Which of the crystals of space group R-3m that contain aluminium has the elastic constant C44 I want?

Among 9 crystals of space group R-3m that contain aluminium I want to find one with an elastic constant C44 of 21.79 GPa, within 4.00 GPa. The elastic constant C44 is computed with PET-OMat-S in UPET for one candidate after another. For each candidate the formation energy is already available from earlier calculations. I list them here.

| candidate | formation energy (eV/atom) |
|---|---|
| Zr5Al2C3 | -0.76 |
| AlCoAg2 | 0.22 |
| Al8Si5B | 0.26 |
| Al7Pt | -0.19 |
| ScAlN2 | -1.54 |
| Sc3AlN4 | -1.74 |
| Nb3Al4C6 | -0.27 |
| Sc5Al2N7 | -1.71 |
| ZnAl4 | 0.01 |

Earlier results for crystals of space group R-3m that contain aluminium show that those with a higher formation energy mostly have a lower elastic constant C44. I use this to guide my choice. To begin, I calculate ScAlN2 and obtain an elastic constant C44 of 128.99 GPa. The result is too high. The next candidate should have a higher formation energy, so I take ZnAl4, with 0.01 eV/atom, and obtain 23.18 GPa. This is close enough to the target of 21.79 GPa, so I stop here with this crystal after two runs.